### Pressure as a means of setting the lattice parameter c of NaLuTi2O6 (Amm2)

The aim is to find the pressure at which NaLuTi2O6 (Amm2) has a lattice parameter c of 5.41 Å, to within 0.01 Å. Calculations were carried out with WC in SIESTA. Results can be obtained at 0, 2.5, 5 and 7.5 GPa, but not at intermediate or further settings.

Starting at 0 GPa, the calculation returns 5.52 Å. So far the value is too high. It is known that pressure usually shortens the lattice parameters. The search therefore continues with 5 GPa, and the result is 5.44 Å. From a linear estimate based on the last two runs, about 6.9 GPa is expected to give the target. The calculation is therefore run at 7.5 GPa and returns 5.41 Å. The tolerance is satisfied with this run, which concludes the search after three runs.

The following table gives all runs described above, in the order in which they were made.

```
pressure (GPa),c (Å)
0,5.52
5,5.44
7.5,5.41
```